Picking a crystal by its effective electron mass: a look at crystals that contain aluminium

The search is for one of 12 crystals that contain aluminium with an effective electron mass of 0.470 mₑ, give or take 0.010 mₑ. Each candidate is calculated in turn with LDA in GPAW. The crystal structures were relaxed beforehand with PBE, a different method from the one used for these values.

The table below collects the minimum direct gap of each candidate, taken from earlier calculations.

```
candidate,minimum direct gap (eV)
AlGa2As2P (P3m1),0.634
YAl3Ga2N6 (Cm),2.667
Al2InAs2P (Imm2),0.926
GaAlN2 (Pmn2_1),2.866
LaYAl2O6 (P-3m1),3.550
Al6Sb2As3P (Cm),0.875
Al4Sb3As (P-4m2),0.783
AlGaInP3 (Imm2),1.191
YAlO3 (R32),4.127
Al4PN3 (Pm),0.465
AlInO3 (R3c),2.204
AlGaO3 (R3c),3.661
```

The choice is guided by a pattern seen earlier in crystals that contain aluminium. Those whose minimum direct gap is larger mostly have a larger effective electron mass.

Our first calculation, for LaYAl2O6, gives 0.393 mₑ. The result is below the target, so we turn to a crystal with a larger minimum direct gap, namely YAlO3 (4.127 eV), which gives 0.471 mₑ. This crystal fits the target of 0.470 mₑ, and the search ends here.